Here the goal is a strain normal to the plane of −0.40 % for Co6Pd (P-3m1), within 0.09 %, and the setting to vary is biaxial strain in the (0001) plane. All runs use PBEsol in VASP 6.6.1. Keep in mind that calculations could only be done for -1.5, -0.75, +0.75 and +1.5 %.

I began at −0.75 % and got 0.47 %. Given that a crystal that is stretched in a plane usually gets thinner across it and that the result is too high, +1.5 % is next. That run returned −0.92 %. The last two results, joined by a straight line, hit the target at roughly +0.66 %. So next is +0.75 %, giving −0.46 %. That matches −0.40 % within tolerance, so the search is done.

Below is each run mentioned above, listed in the order it was made.

| strain (%) | normal strain (%) |
|---|---|
| −0.75 | 0.47 |
| 1.5 | −0.92 |
| 0.75 | −0.46 |